Target: a minimum direct gap of 1.21 eV for ZrSiC2 (P3m1), tolerance 0.01 eV. Variable: strain along [11-20] under uniaxial stress. Calculations: rSCAN in GPAW 26.7.0. The geometries used here come from an earlier relaxation with r2SCAN. Only the settings -1.2, 0, +1.2 and +2.4 % can be run.

At 0 %, the first result is 1.11 eV.

This is below the target. One run does not show which direction to go, so a second run is made at −1.2 %. It gives 1.01 eV.

A straight line through the last two runs reaches the target at about +1.2 %. The nearest available setting is +1.2 %, which gives 1.17 eV.

Continuing in the same direction, the run at +2.4 % gives 1.20 eV.

Result accepted: 1.20 eV at +2.4 %. This meets the target after four runs.